At which thickness of a film with (110) faces does the minimum direct gap of InAs (zinc blende) come to 0.64 eV, within 0.02 eV? PBEsol calculations in VASP were used to find out. Runs were restricted to 6.5, 8.6, 10.8 and 12.9 Å.

The starting point was 8.6 Å. The result was 0.84 eV. The first value was above the target. A probe at 10.8 Å was made next and yielded 0.63 eV. This satisfied the target value, 0.64 eV, within the tolerance. The search was stopped after two runs.